Searching among point defects in crystals that contain molybdenum for a crystal with a chosen change in volume per atom

Target for this search: a change in volume per atom of 2.40 %, within 0.20 %, among 17 point defects in crystals that contain molybdenum. Candidates are calculated in turn with PBE+D3(BJ) in the unnamed code.

Listed here is distance to the site's neighbours for the candidates, as found in earlier calculations.

| candidate | crystal structure | defect | mean distance to neighbours (Å) |
|---|---|---|---|
| W2Mo2Te5Se3 | Pm | 10% Sb | 2.7479 |
| NbW2MoS8 | Pmm2 | As-doped, cell of 48 atoms | 2.5460 |
| MoS2 | P6_3/mmc | P-doped, +0.75% biaxial strain in the (0001) plane, cell of 24 atoms | 2.4121 |
| WMo3S8 | Pmm2 | P-doped, cell of 24 atoms | 2.4158 |
| Mo4SeS7 | P3m1 | In-doped, cell of 48 atoms | 2.6130 |
| VMoS4 | P-3m1 | 12.5% Br | 2.6614 |
| ReMo3S8 | Pmm2 | 12.5% Br | 2.6598 |
| W3MoTe4S4 | Pm | As-doped, cell of 24 atoms | 2.5327 |
| MoSeS | R3m | As-doped, −3% biaxial strain in the (0001) plane, cell of 36 atoms | 2.5147 |
| TaMo3Se2S6 | Pm | Br-doped, cell of 24 atoms | 2.6045 |
| NbMo3S8 | Pmm2 | 12.5% P | 2.4149 |
| TaMoS4 | P-6m2 | Nb-doped, cell of 24 atoms | 2.4518 |
| Mo2TeSe3 | P3m1 | As-doped, −1.5% biaxial strain in the (0001) plane, cell of 54 atoms | 2.5498 |
| W2Mo2Se7S | Cm | 25% V | 2.4736 |
| W3MoTe8 | Pm | I-doped, cell of 24 atoms | 2.8477 |
| Mo3TeSeS4 | Cm | I-doped, cell of 45 atoms | 2.7029 |
| NbMoSe2S2 | P-6m2 | 12.5% Cl | 2.4572 |

Guiding the choice is a rule from earlier results for point defects in crystals that contain molybdenum: a larger distance to the site's neighbours mostly comes with a larger change in volume per atom.

The search begins with P-doped WMo3S8, which gives -1.08 %. Since the result is too low, I-doped Mo3TeSeS4 is chosen next for its larger distance to the site's neighbours of 2.7029 Å, and it gives 2.23 %. With this result the crystal that was looked for has been found.